The question to be answered is which of 11 films with (001) faces has a net spin moment per atom of 0.85 μB, within 0.06 μB. The net spin moment per atom is calculated for one candidate at a time with PBEsol in the unnamed code. Earlier calculations provide the density of states near the Fermi level for every candidate, as given in the following table.

<table>
<tr><th>candidate</th><th>crystal structure</th><th>film</th><th>DOS within 0.2 eV of the Fermi level (states/eV per atom)</th></tr>
<tr><td>Co6Ru(001)</td><td>C2/m</td><td>16.4 Å</td><td>1.47</td></tr>
<tr><td>Fe(001)</td><td>bcc</td><td>8.5 Å</td><td>1.44</td></tr>
<tr><td>Nb2Cu3O8(001)</td><td>P-1</td><td>17.3 Å</td><td>0.21</td></tr>
<tr><td>BaSrVO4(001)</td><td>–</td><td>13 Å, Ba at the surface</td><td>0.32</td></tr>
<tr><td>TiCr2S4(001)</td><td>C2/m</td><td>10.6 Å</td><td>0.70</td></tr>
<tr><td>CrFe2MoSi4(001)</td><td>–</td><td>9 Å, Cr at the surface</td><td>0.76</td></tr>
<tr><td>AlGa2Fe4(001)</td><td>–</td><td>10 Å, Ga at the surface</td><td>0.69</td></tr>
<tr><td>FeMoSi2(001)</td><td>P2_1</td><td>14.0 Å</td><td>0.87</td></tr>
<tr><td>FeNi(001)</td><td>Pmma</td><td>12.9 Å</td><td>0.82</td></tr>
<tr><td>CoCu3(001)</td><td>Cmcm</td><td>7.0 Å</td><td>0.86</td></tr>
<tr><td>Co3B(001)</td><td>Pnma</td><td>8.7 Å</td><td>1.07</td></tr>
</table>

Earlier results for films with (001) faces show that those with a higher density of states near the Fermi level mostly have a larger net spin moment per atom. This is used to guide the choice of the next candidate.

The first candidate chosen is CrFe2MoSi4(001). Its net spin moment per atom is calculated as 0.58 μB.

Since the result falls short of the target, the next candidate should have a higher density of states near the Fermi level. FeMoSi2(001) is chosen (0.87 states/eV per atom), and 0.25 μB is obtained.

The rule of thumb is not followed by FeMoSi2(001), whose result lies further from the target. Factors other than the density of states near the Fermi level must therefore play a part, and the search is continued. Since the result falls short of the target, the next candidate should have a higher density of states near the Fermi level. Co3B(001) is chosen (1.07 states/eV per atom), and 0.88 μB is obtained.

The crystal sought has thus been found, after three runs.